The goal is a work function of 4.319 eV for WSn2 (P6_222), within 0.003 eV. The setting varied is the thickness of a film with (0001) faces. Calculations use PBEsol in GPAW 26.7.0. PBE was used for an earlier relaxation of the crystal structures. Only the settings 7.5, 10, 12.5 and 15 Å are available for runs.

The first run is at 12.5 Å. It gives 4.313 eV. The result lies below the target. The direction of change is not yet known. The next run, at 7.5 Å, gives 4.389 eV. Since the target lies between the values at 7.5 Å and 12.5 Å, the search narrows to that range. The next setting is 10 Å. It gives 4.321 eV. The result matches the target of 4.319 eV within the tolerance. No further runs are needed.